At which pressure does the density of MgSn5O6 (P4mm) reach 5.8 g/cm³, within 0.1 g/cm³? Calculations with rev-vdW-DF2 in VASP answer this. We can run the calculation at 0, 1.5, 3, 4.5 and 6 GPa only.

We begin at 0 GPa and get 5.5 g/cm³. The current value is too low. Physics tells us that pressure raises the density. This points to 3 GPa, which gives 6.1 g/cm³. Draw a straight line through the last two results. It meets the target near 1.5 GPa. So the next run is at 1.5 GPa, which gives 5.8 g/cm³. That is close enough. The search took three runs.